Identifying, among crystals that contain lead, a crystal with a specified minimum direct gap

The aim here is to identify, among 15 crystals that contain lead, a crystal whose minimum direct gap equals 0.866 eV within 0.100 eV. Candidates are calculated one after another with LAK in VASP 6.6.1. The formation energy of each candidate is known from earlier calculations and is listed below.

| candidate | structure | formation energy (eV/atom) |
|---|---|---|
| K2PbBr6 | P4/mnc | -1.3725 |
| ZrTiPb2O6 | Imm2 | -2.7586 |
| HfTiPb2O6 | Amm2 | -2.8100 |
| HfTiPb2O6 | P4/mmm | -2.7781 |
| ZnPbS2 | R-3m | -0.6796 |
| CsPbF3 | R3c | -2.8670 |
| BaHf2PbO6 | P4/mmm | -3.3451 |
| TiSnPb2O6 | P4/mmm | -2.1885 |
| WPb2O5 | C2/m | -2.0609 |
| BaHf2PbO6 | Pmm2 | -3.3558 |
| Sr2SnPbO6 | Fm-3m | -2.2067 |
| Ti2SnPbO6 | P4mm | -2.6210 |
| Sr2HfPbO6 | Fm-3m | -2.8145 |
| HfTiPb2O6 | P4mm | -2.8140 |
| ZrAl2PbO6 | R32 | -2.8340 |

For crystals that contain lead, earlier results suggest that a higher formation energy usually accompanies a smaller minimum direct gap, and the candidates are chosen with this in mind.

1. ZrAl2PbO6 is calculated first and gives 3.204 eV.
2. Since the value exceeds the target, the next candidate should have a higher formation energy. The choice falls on K2PbBr6 (-1.3725 eV/atom), which gives 0.892 eV.

This crystal is therefore the one sought, and the search ends.